### Search for a given maximum gap near the Fermi level among point defects in crystals that contain molybdenum

To find which of 15 point defects in crystals that contain molybdenum came to a maximum gap near the Fermi level of 2.535 eV, within 0.100 eV, candidates were calculated singly in VASP 6.6.1 with PBEsol. Earlier calculations had given the distance to the site's neighbours for each candidate, listed in the table below.

```
candidate   crystal structure                             defect  mean distance to neighbours (Å)
Mg3MoN4                Pmn2_1         As-doped, cell of 32 atoms                            2.462
K3Mo2IO7             P6_3/mmc          W-doped, cell of 26 atoms                            1.795
Li2ZrMoO6                  R3          W-doped, cell of 40 atoms                            1.938
MoSeS                       –                    8.33% Cl, sheet                            2.462
Mo3SeS5                     –                      20% Br, sheet                            2.642
CaMoO4                 I4_1/a         Sc-doped, cell of 48 atoms                            2.258
W3MoO12                  Pmm2         Ta-doped, cell of 32 atoms                            1.936
ScTlMo2O8               P-3m1                            4.17% P                            2.298
Rb2AgMoCl6              Fm-3m         Se-doped, cell of 30 atoms                            2.466
MoSe2                       –                      25% Nb, sheet                            2.561
CaCdMo2O8                 I-4         Ta-doped, cell of 24 atoms                            1.879
MoTeS                       –  Sb-doped, sheet, cell of 36 atoms                            2.762
Mo2SeS3                     –                     16.7% P, sheet                            2.409
WMoS4                       –                    16.7% Bi, sheet                            2.676
MoTe2                       –   W-doped, sheet, cell of 36 atoms                            2.711
```

The search was guided by a trend seen earlier for point defects in crystals that contain molybdenum: where the distance to the site's neighbours was larger, the maximum gap near the Fermi level was mostly smaller.

The calculation for WMoS4 with 16.7% Bi, the starting candidate, gave 0.514 eV.

A candidate with a smaller distance to the site's neighbours was needed because the result was too low. Ta-doped W3MoO12, with 1.936 Å, gave 0.639 eV.

The result was too low, so a crystal with a smaller distance to the site's neighbours was taken next: W-doped K3Mo2IO7, whose distance to the site's neighbours is 1.795 Å. It gave 2.857 eV.

The straight line through the last two points reached the target at a distance to the site's neighbours near 1.815 Å. The next candidate was therefore Ta-doped CaCdMo2O8, whose distance to the site's neighbours is 1.879 Å. It gave 2.515 eV.

This crystal matched the target of 2.535 eV, and the search was ended after four runs.